Which strain along [010] under uniaxial stress gives ZrRuSi2Ge2 (C2) a density of 6.983 g/cm³? A deviation of up to 0.004 g/cm³ is accepted. The density is calculated with PBE in CP2K. Only -3, -2, -1 and 0 % are open to calculation.

At 0 %, the result is 6.896 g/cm³. The value so far is too low. Since stretching a crystal usually lowers its density, the next setting is −1 %. It gives 6.924 g/cm³.

By a linear estimate, the target lies at about −3.1 %. The closest available setting is −3 %, and it gives 6.985 g/cm³. This meets the target, 6.983 g/cm³, within the tolerance. The search took three runs.